# Searching crystals of space group Cmcm for a crystal with a target product of resistivity and mean free path

The task was to identify, among 8 crystals of space group Cmcm, a crystal with a product of resistivity and mean free path of 6.9 ×10⁻¹⁶ Ω m² ± 0.3 ×10⁻¹⁶ Ω m². I calculated candidates one by one using PBEsol in Quantum ESPRESSO. I start from the Fermi velocity of the candidates, which earlier calculations have already determined. The values are listed below.

```
candidate  mean Fermi velocity (×10⁵ m/s)
ScSi                                 4.30
MoB                                  5.76
NbB                                  5.93
NiP                                  6.47
NiB                                  4.85
WB                                   6.58
AlNi                                 6.12
VB                                   3.92
```

I guide the choice by a trend seen in earlier results for crystals of space group Cmcm: those with a higher Fermi velocity mostly have a smaller product of resistivity and mean free path.

My first calculation was for VB. It gave 13.0 ×10⁻¹⁶ Ω m². Since the value exceeds the target, I took MoB, whose Fermi velocity is higher at 5.76 ×10⁵ m/s. The result was 7.1 ×10⁻¹⁶ Ω m². With this result inside the tolerance, I have found the crystal, after two runs.